## Search over biaxial strain in the (001) plane for a target volume per atom of NiGe (Pnma)

Using VASP with PBE, I looked for the biaxial strain in the (001) plane at which the volume per atom of NiGe (Pnma) came to 13.99 Å³, allowing a deviation of 0.02 Å³. Only the settings -1, 0, +1 and +2 % were available for runs, so I could not check anything in between.

Starting at 0 %, I got 13.74 Å³. Since stretching a crystal usually gives it more volume and the current value was too low, the next run went to +2 %. That run gave 13.99 Å³. The result was within the tolerance, which ended the search after two runs.